Among 12 crystals of three elements, a crystal with a maximum zone-centre phonon frequency without LO shift of 315.7 cm⁻¹ (tolerance 20.0 cm⁻¹) is sought. Candidates are calculated one after the other with MACE-MPA-0 using MACE. The candidates are listed below together with their known mean atomic mass.

```
candidate         mean atomic mass (u)
Li5PO (F-43m)                    11.67
ZnCdTe2 (P3m1)                  108.25
AlInSe3 (R3c)                    75.74
TaNbO4 (Cmmm)                    56.31
InPd2Sb (Pmma)                  112.36
NiPdSn4 (P4/mmm)                106.66
Sc2AlGa (Cmmm)                   46.65
CuSnP2 (I-42d)                   61.05
Cu4ICl3 (P-43m)                  60.93
NiPdSn8 (C222)                  111.48
In2CO (P4/mmm)                   64.41
Y6MoO12 (R-3)                    43.23
```

The choice is guided by earlier results for crystals of three elements, in which the maximum zone-centre phonon frequency without LO shift is mostly lower where the mean atomic mass is higher. For TaNbO4, the first candidate, a maximum zone-centre phonon frequency without LO shift of 618.3 cm⁻¹ is calculated. Too high a value calls for a higher mean atomic mass, and NiPdSn4, with 106.66 u, is calculated next, yielding 156.2 cm⁻¹. Too low a value calls for a lower mean atomic mass, and AlInSe3, with 75.74 u, is calculated next, yielding 241.8 cm⁻¹. As the value lies below the target, In2CO is selected, having a lower mean atomic mass of 64.41 u. It gives 399.6 cm⁻¹. On the basis of the results obtained and the rule by which the search was guided, the wanted crystal is expected to have a mean atomic mass between 64.41 u and 75.74 u. No untried candidate falls within this range, and the search is therefore closed without a match. The closest result, 241.8 cm⁻¹, was obtained for AlInSe3.